## Screening crystals that contain arsenic for a given mean nearest-neighbour distance

We search 8 crystals that contain arsenic for a mean nearest-neighbour distance of 2.50 Å, within 0.01 Å. Each candidate is calculated in turn with PET-OMat-S in UPET 0.3.1. The known mean atomic mass of the candidates is as follows.

| candidate | mean atomic mass (u) |
|---|---|
| Al8As5P3 (Amm2) | 42.7 |
| GaIn2SbAs2 (I-4m2) | 95.2 |
| AlGaIn2As4 (Pmm2) | 78.3 |
| BaNi2GeAs (C2/m) | 80.5 |
| Al2Ga3Sb2As3 (R3m) | 73.1 |
| AlGa3SbAsP2 (Amm2) | 61.8 |
| Al8BiAs7 (Pmm2) | 59.3 |
| AlGaSbAs (Pmm2) | 73.3 |

Earlier results for crystals that contain arsenic show that those with a higher mean atomic mass mostly have a larger mean nearest-neighbour distance. This guides the choice of candidate.

For AlGaSbAs, the first candidate, the mean nearest-neighbour distance is 2.56 Å.

The value exceeds the target. A lower mean atomic mass is called for. Al8BiAs7 has 59.3 u and gives 2.50 Å.

The crystal matches the target within the tolerance. The search ends.